To find the shear strain between [0001] and [1-100] at which NbN (NiAs type) has a mean nearest-neighbour distance of 2.205 Å, within 0.002 Å, a series of r2SCAN-L calculations was run in VASP. Only the settings 0, +1.12, +2.25 and +3.38 % were available for the runs.

We start at 0 %, where the calculation yields 2.215 Å.

The opening run sat at one end of the available settings, and the value it produced was too high. The remaining candidates all lie on one side, so +1.12 % comes next. Its result is 2.205 Å. That value is close enough to the target of 2.205 Å, and no further runs are needed.